This search looked for a crystal among 8 crystals that contain phosphorus with an effective electron mass of 1.185 mₑ, within 0.040 mₑ. The effective electron mass was computed one candidate at a time, with GLLB-SC in GPAW. The crystal structures used here had been relaxed beforehand with r2SCAN+D3(BJ).

For each candidate, the band gap was known from earlier calculations. The values were as follows.

| candidate | band gap (eV) |
|---|---|
| ZnPS3 (C2/m) | 3.50 |
| PCl2 (P-1) | 3.82 |
| PI3 (R-3) | 3.08 |
| Cd2AsPSe6 (R3) | 2.03 |
| PF5 (P6_3/mmc) | 12.78 |
| B2PN (P-6m2) | 0.65 |
| SiP2 (Pbam) | 1.92 |
| AsPO4 (Pnma) | 7.71 |

Earlier results for crystals that contain phosphorus showed that those with a larger band gap mostly had a larger effective electron mass, and this was used to guide the choice of candidates.

The first candidate was PCl2, with a calculated effective electron mass of 1.394 mₑ.

Since the result was above the target, I moved to a smaller band gap and took Cd2AsPSe6 (2.03 eV). This gave 0.214 mₑ.

From a straight line through the last two results, the target corresponded to a band gap of about 3.50 eV. Among the candidates left, ZnPS3 was nearest at 3.50 eV. Its result was 0.321 mₑ.

In total, three runs were made. Judging from the results and the rule used for the search, the band gap of the wanted crystal was expected to lie between 3.50 eV and 3.82 eV. None of the remaining candidates had a band gap in this range, so the search ended there. The closest value had been 1.394 mₑ, obtained for PCl2.